Tuning the volume per atom of Ge2TeS (Cm) by strain along [100] under uniaxial stress

This search seeks the strain along [100] under uniaxial stress for which Ge2TeS (Cm) has a volume per atom of 24.67 Å³, with a tolerance of 0.04 Å³. Each run is a PBE calculation performed in GPAW 26.7.0. Calculations are available only at the following settings: -2.4, -1.2, 0, +1.2 and +2.4 %.

Starting at 0 %, one obtains 24.55 Å³.

So far the value is too low. It is known that stretching a crystal usually gives it more volume. The search therefore moves to +1.2 %, and the result is 24.76 Å³.

The search ends without a setting that satisfies the tolerance. Between the neighbouring settings 0 % and +1.2 % the result passes the target of 24.67 Å³, but neither is close enough. The best available is +1.2 %, at 24.76 Å³. Linear interpolation places the target at about +0.7 %.